## Crystals of space group P4/mmm that contain oxygen with a given effective electron mass

Target: an effective electron mass of 0.58 mₑ (within 0.02 mₑ) among 12 crystals of space group P4/mmm that contain oxygen. Candidates are calculated one at a time with PBEsol using VASP. For each candidate, the band gap is known from earlier calculations:

| candidate | band gap (eV) |
|---|---|
| SrTiSnPbO6 | 1.77 |
| LuMgNO | 0.73 |
| LaBi2ClO4 | 1.15 |
| CsNb2BiO7 | 1.56 |
| Mg2HfSnO6 | 0.80 |
| HfSnO4 | 0.78 |
| ZrSn2Pb3O9 | 1.93 |
| KTi2BiO6 | 1.85 |
| Ta2AgBiO7 | 1.62 |
| LaTa2AgO7 | 1.69 |
| KLaMg2O4 | 1.04 |
| Ba4Zr3SnO12 | 2.82 |

In earlier results for crystals of space group P4/mmm that contain oxygen, those whose band gap is larger mostly have a larger effective electron mass. The selection follows this rule, restricted to crystals of space group P4/mmm that contain oxygen.

First candidate: Mg2HfSnO6, giving 0.25 mₑ.

The next candidate, LaTa2AgO7, has a larger band gap of 1.69 eV and gives 0.59 mₑ.

This crystal is the one that was looked for. No further candidates are checked.